The strain along [1-100] under uniaxial stress at which the mean nearest-neighbour distance of SiGe (wurtzite) comes to 2.4006 Å, within 0.0020 Å, is sought. Calculations were performed with PW91 in GPAW. No settings other than -2.25, -1.5, -0.75 and 0 % were considered in the calculations.

At -2.25 %, the first run yields 2.3970 Å.

The next run used -1.5 %, which gave 2.4054 Å. This setting was chosen on the side indicated by physics, since stretching a crystal usually moves its atoms apart and the preceding value was too low. Between the neighbouring settings -2.25 % and -1.5 % the result passes through the target 2.4006 Å, but neither setting gives a value within the tolerance. A straight line through the two results meets the target at about -1.93 %. The closer setting is -2.25 %, with 2.3970 Å.